## Formation energy across crystals that contain titanium: progress toward a match

Our aim was to identify, among 15 crystals that contain titanium, a crystal with a formation energy of −0.41 eV/atom to within 0.07 eV/atom. Each candidate's formation energy was calculated in turn with r2SCAN in the unnamed plane-wave code. As a starting point, the volume per atom of each candidate, obtained in earlier calculations, is given in the table below.

```json
[
  {"candidate": "HfTi2MoN4", "structure": "I-4m2", "volume per atom (Å³)": 10.21},
  {"candidate": "TiSb2", "structure": "I4/mcm", "volume per atom (Å³)": 21.68},
  {"candidate": "Ti6Si2B", "structure": "P-62m", "volume per atom (Å³)": 14.58},
  {"candidate": "ZrHfTiN3", "structure": "C2/m", "volume per atom (Å³)": 11.12},
  {"candidate": "TiNb2N3", "structure": "C2/c", "volume per atom (Å³)": 10.35},
  {"candidate": "Ti2AlCu", "structure": "I4/mmm", "volume per atom (Å³)": 14.99},
  {"candidate": "TiAgS2", "structure": "R3m", "volume per atom (Å³)": 17.64},
  {"candidate": "TiW5N6", "structure": "P-31m", "volume per atom (Å³)": 9.95},
  {"candidate": "ZrTi2VSi4", "structure": "Pmmm", "volume per atom (Å³)": 14.89},
  {"candidate": "HfTiPb2O6", "structure": "Amm2", "volume per atom (Å³)": 13.53},
  {"candidate": "ZrTi3N2", "structure": "Amm2", "volume per atom (Å³)": 13.23},
  {"candidate": "TiMo2N", "structure": "P4/nmm", "volume per atom (Å³)": 12.77},
  {"candidate": "TiNb3", "structure": "P4/mmm", "volume per atom (Å³)": 17.76},
  {"candidate": "ScTiN2", "structure": "P4/mmm", "volume per atom (Å³)": 10.33},
  {"candidate": "Ti3Ir", "structure": "Pm-3n", "volume per atom (Å³)": 15.58}
]
```

Since earlier work on crystals that contain titanium found that a larger volume per atom usually accompanies a higher formation energy, the candidates were chosen with this in mind. For ZrHfTiN3, the first candidate, the formation energy turned out to be −1.89 eV/atom. With the value below the target, we moved to TiAgS2, whose volume per atom of 17.64 Å³ is larger, and found −1.02 eV/atom. This is too low, so we turned next to a crystal with a larger volume per atom, namely TiSb2, whose volume per atom is 21.68 Å³. It gave −0.42 eV/atom. This is the crystal that was sought, so the search ended here after three runs.